The question for HfSe2 (CdI2 type) is at which biaxial strain in the (0001) plane its volume per atom reaches 23.35 Å³, within 0.06 Å³. We answer it with LDA calculations in SIESTA. The calculations can only be run at the following settings: 0, +1, +2 and +3 %.

We start at +2 % and obtain 24.09 Å³. As stretching a crystal usually gives it more volume, and the present value is too high, the search moves towards +1 %. With this setting we obtain 23.73 Å³.

The linear estimate from the last two runs is about -0.1 %. The nearest available setting is 0 %, and there the value is 23.34 Å³. This is within the tolerance of the target, so the search ends here.

Each run mentioned above appears in the table that follows, in the sequence in which it was carried out.

```
strain (%)  volume per atom (Å³)
2                          24.09
1                          23.73
0                          23.34
```